To find the pressure that brings the density of TaNbSi2 (R-3m) to 8.189 g/cm³ (within 0.030 g/cm³), a series of SevenNet-0 calculations was run in SevenNet 0.13.0. Only the following settings can be checked: 0, 4, 8 and 12 GPa.

A first calculation at 8 GPa returns 8.643 g/cm³. At this stage the value is too high. Given that pressure raises the density, 4 GPa is the setting to try. It returns 8.429 g/cm³. Drawing a straight line through the last two results puts the target near -0.5 GPa. At 0 GPa, the nearest setting available, the result is 8.201 g/cm³. That is within tolerance of the target, so the search stops here.